## Search over share of Ti replaced by Nb for a target quasiparticle mass enhancement in Ti3Co4Ag (C2/m)

This section determines the share of Ti replaced by Nb that gives Ti3Co4Ag (C2/m) a quasiparticle mass enhancement of 1.52, within 0.01, from PBEsol+DMFT calculations in w2dynamics. We relax all crystal structures with PBEsol before these calculations. DMFT describes the paramagnet at 600 K. The available settings are limited to 0, 33.3, 66.7 and 100 %.

The first run, at 100 %, gives 1.69. Since the first run starts from the edge of the range and gives too high a value, the search can only move one way. The run with 33.3 % follows and gives 1.52. This satisfies the tolerance, and the search concludes.